We search 10 crystals that contain scandium for one with a Debye temperature of 945.7 K, within 20.0 K. Each candidate is calculated in turn with r2SCAN+D3(BJ) in the unnamed plane-wave code.

Below, each candidate is shown with its mean atomic mass, which is known beforehand.

```
candidate	structure	mean atomic mass (u)
ScGa2N3	Cm	38
ScInCu2O4	P-3m1	44
Sc4CN3	Pm-3m	29
YSc2InN4	I4/mmm	44
Sc2AlN3	Immm	26
ScGaN2	P3m1	36
ScGaAu2S4	P-3m1	80
Sc3In2N5	I4/mmm	43
ScZn2Ga3O8	R-3m	37
YScInN3	P3m1	48
```

For crystals that contain scandium, earlier results suggest that as the mean atomic mass rises, the Debye temperature tends to fall. That helps in choosing which candidate to try.

The first candidate is ScGaN2, and its Debye temperature comes out as 523.5 K. Since the value is too low, we move to Sc2AlN3, which has a lower mean atomic mass (26 u). The result is 952.0 K. So this is the crystal that matches the target of 945.7 K, and the search ends.